Among 11 films with (10-10) faces we look for a crystal whose ionisation energy is 4.419 eV to within 0.040 eV. Each candidate is calculated separately with PBE, using VASP. Earlier calculations have already determined the band gap of each candidate. These values are listed here.

| candidate | crystal structure | film | band gap (eV) |
|---|---|---|---|
| ScInN2(10-10) | R-3m | 3.8 Å | 0.41 |
| MgO(10-10) | P6_3/mmc | 18.3 Å | 3.06 |
| TiSiC2(10-10) | P6_3mc | 8.3 Å | 0.38 |
| Sc2GaN3(10-10) | P-3m1 | 5.5 Å | 1.99 |
| SnPb2Te2Se(10-10) | P-3m1 | 11.8 Å | 0.39 |
| AlAs(10-10) | wurtzite | 10.5 Å | 1.56 |
| Pb3Te2Se(10-10) | P-3m1 | 11.8 Å | 0.49 |
| GaAs(10-10) | wurtzite | 3.5 Å | 1.62 |
| SiC(10-10) | P6_3mc | 8.1 Å, H-capped | 2.75 |
| CuCl(10-10) | wurtzite | 16.6 Å | 0.92 |
| MgCd2Se3(10-10) | P6_3mc | 7.5 Å | 1.62 |

Earlier results for films with (10-10) faces show that those with a larger band gap mostly have a higher ionisation energy. This guides the choice of candidates.

For Pb3Te2Se(10-10), chosen first, the result is 4.580 eV. The value is too high. Moving to a smaller band gap, we calculate TiSiC2(10-10), whose band gap is 0.38 eV, and obtain 3.264 eV. The value is too low. Moving to a larger band gap, we calculate ScInN2(10-10), whose band gap is 0.41 eV, and obtain 4.448 eV. This matches the target of 4.419 eV within the tolerance. The crystal sought has been found.